## Searching crystals of two elements for a given volume per atom

The volume per atom is to be 24.51 Å³, within 0.80 Å³, for one of 12 crystals of two elements. Candidates are calculated singly with PBE, using VASP 6.6.1. The table gives the known mean atomic mass of each candidate.

```json
[
  {"candidate": "Hf3Te (ReO3 type)", "mean atomic mass (u)": 165.8},
  {"candidate": "NbH5 (F-43m)", "mean atomic mass (u)": 16.3},
  {"candidate": "GaB2 (fluorite)", "mean atomic mass (u)": 30.4},
  {"candidate": "BiS (NiAs type)", "mean atomic mass (u)": 120.5},
  {"candidate": "Ga2S (P-6m2)", "mean atomic mass (u)": 57.2},
  {"candidate": "NaSc (Fd-3m)", "mean atomic mass (u)": 34.0},
  {"candidate": "Sb3Se (Pm-3n)", "mean atomic mass (u)": 111.1},
  {"candidate": "VSi2 (I4/mmm)", "mean atomic mass (u)": 35.7},
  {"candidate": "FeSi2 (P4/mmm)", "mean atomic mass (u)": 37.3},
  {"candidate": "SnH (P6_3mc)", "mean atomic mass (u)": 59.9},
  {"candidate": "AuI3 (Fm-3m)", "mean atomic mass (u)": 144.4},
  {"candidate": "Be3Br2 (R-3c)", "mean atomic mass (u)": 37.4}
]
```

For crystals of two elements, earlier results show the volume per atom is mostly larger where the mean atomic mass is higher. That points the way.

We begin with FeSi2, which gives 12.52 Å³. The value is too low. Moving to a higher mean atomic mass, Sb3Se (111.1 u) gives 26.28 Å³. The value is too high. Moving to a lower mean atomic mass, SnH (59.9 u) gives 24.06 Å³. That matches the target within the tolerance, and the search is complete after three runs.